Target: a density of states near the Fermi level of 1.717 states/eV per atom for Ni2Pt (Immm), within 0.010 states/eV per atom. Variable: thickness of a film with (001) faces. Method: PBEsol in the unnamed code. Only the following settings are available: 3.9, 7.7, 11.6 and 15.5 Å.

A first calculation at 11.6 Å yields 1.663 states/eV per atom. This is too low. One run does not show the direction. A second run at 15.5 Å gives 1.601 states/eV per atom. The last step went the wrong way. The next run is at 3.9 Å, on the other side. It gives 1.873 states/eV per atom. Between 3.9 Å and 11.6 Å the value crosses the target. The run at 7.7 Å gives 1.713 states/eV per atom. The tolerance is met. The search stops here.